### Searching films with (010) faces that contain tellurium for a target ionisation energy

Using PBE in GPAW, the ionisation energy was computed candidate by candidate to find, among 11 films with (010) faces that contain tellurium, one at 5.20 eV within 0.03 eV.

The mean nearest-neighbour distance of each candidate, known from earlier calculations, is listed below.

```
candidate         crystal structure                     film  mean nearest-neighbour distance (Å)
CuBiTeSe(010)                Pmc2_1                    4.4 Å                               2.5004
Mg2Cd3Te4Se(010)                 Cm                    9.2 Å                               2.7161
GaCuTeSe(010)                    Cc                    4.2 Å                               2.4254
AlAgTeSe(010)                    Cc                    8.8 Å                               2.5358
SnPbTeS(010)                     Cm                    8.8 Å                               2.7645
Ga4TeSe5(010)                     –  12 Å, Te at the surface                               2.4231
Ti2SiTe6(010)                  C2/m                    7.3 Å                               2.5818
Pb5TeS4(010)                   C2/m                    8.6 Å                               2.7769
Ge2SnTe3(010)                    Cm                    6.5 Å                               2.7667
BiSbTe2S(010)                  C2/m                    8.4 Å                               2.6752
TlAgTe(010)                    Pnma                    4.9 Å                               2.8990
```

For films with (010) faces that contain tellurium, earlier results indicated that the ionisation energy was mostly lower when the mean nearest-neighbour distance was larger. The choice of candidates followed this trend. The search started with BiSbTe2S(010) and obtained 4.98 eV. The value lay below the target, and the search moved to a smaller mean nearest-neighbour distance. The candidate Ti2SiTe6(010), with a mean nearest-neighbour distance of 2.5818 Å, gave 5.20 eV. This value fell within the tolerance, so the crystal was accepted and the search was concluded.